# Matching a wanted minimum direct gap with one of the crystals that contain lead

The task: among 13 crystals that contain lead, find one with a minimum direct gap of 1.1 eV, within 0.1 eV. Each candidate takes an r2SCAN calculation in GPAW 26.7.0, run one after another.

Here are the candidates with their known mean atomic mass:

| candidate | structure | mean atomic mass (u) |
|---|---|---|
| Pb3TeSeS | P3m1 | 143.4 |
| Pb2SeS | R-3m | 131.4 |
| SrSn2PbO6 | Fm-3m | 62.8 |
| CdPbSe2 | R-3m | 119.4 |
| Pb4Te3Se | P4/mmm | 161.3 |
| Sc2ZrPbO6 | R32 | 48.4 |
| CdPbSe2 | P-4m2 | 119.4 |
| Zn5PbS6 | P3m1 | 60.5 |
| BaHf2PbO6 | P4/mmm | 79.8 |
| Mg3SnPb2Se6 | C2/m | 90.0 |
| SrTi2PbO6 | I4mm | 48.7 |
| ZrHfPb2O6 | P4mm | 78.0 |
| CsPbIBr2 | Amm2 | 125.4 |

Earlier results show a rule for crystals that contain lead: if the mean atomic mass is higher, the minimum direct gap is mostly smaller. The choice follows this rule.

Candidate one is ZrHfPb2O6, and its minimum direct gap is 2.9 eV.

The result is above the target, so we move to a higher mean atomic mass. The crystal Pb2SeS, at 131.4 u, gives 0.6 eV.

The result is below the target, so we move to a lower mean atomic mass. The crystal CdPbSe2 (R-3m), at 119.4 u, gives 1.1 eV.

So this is the crystal we wanted, found after three runs.